**Search among crystals that contain copper for a set formation energy**

Which of these 12 crystals that contain copper has a formation energy of -0.424 eV/atom, within 0.030 eV/atom? We calculate the formation energy one candidate at a time, using SevenNet-0 in SevenNet 0.13.0. Known mean atomic mass for all candidates:

```
candidate,structure,mean atomic mass (u)
InCoCu,P3m1,79.10
Co6Cu5Ru3,P3m1,69.61
MnCu2SnS4,I-42m,53.62
TiTaCu2,P-6m2,88.98
Co4Cu,Cm,59.86
CuMo3,R-3m,87.85
In5Ni4Cu,P4/m,87.24
HfTiCu3,P2_1/m,83.40
LaMnCuIr2As12,P-1,90.64
MgCuNF,P3m1,30.21
Al4Ni3Cu,P4/mmm,43.44
K5CuSb2,R-3m,62.82
```

Earlier results for crystals that contain copper show that a higher mean atomic mass mostly goes with a higher formation energy. This guides the choice.

The first run is on HfTiCu3. It gives -0.130 eV/atom.

Too high. We choose Co6Cu5Ru3, with a lower mean atomic mass of 69.61 u. It gives 0.135 eV/atom.

The run on Co6Cu5Ru3 did not follow the mean atomic mass trend. The result moved away from the target. The search goes on. With the result above the target, we turn to a lower mean atomic mass. The candidate Al4Ni3Cu has a mean atomic mass of 43.44 u and gives -0.571 eV/atom.

Linear estimate from the last two results: mean atomic mass near 48.89 u. Closest remaining candidate: MnCu2SnS4, at 53.62 u. Result: -0.426 eV/atom.

This is the crystal that was looked for. The search ends after four runs.